# Finding the share of Pb replaced by Pd at which LaPb3 (Cu3Au type) has the desired bulk modulus

This search concerns LaPb3 (Cu3Au type): which share of Pb replaced by Pd brings its bulk modulus to 92 GPa, within 4 GPa? Each run is a calculation with PBEsol in Quantum ESPRESSO. Runs may be made at 0, 33.3, 66.7 and 100 %. No other settings are possible.

The search begins at 0 %, with a result of 55 GPa. Since the first run was made at an extreme setting and returned a value that was too low, the search can continue in one direction only. The next run used 33.3 % and gave 73 GPa. From a straight line through the last two points, about 68 % is expected to meet the target. The nearest setting is 66.7 %, and it gives 94 GPa. Since this is within the tolerance, the search is closed, having taken three runs in total.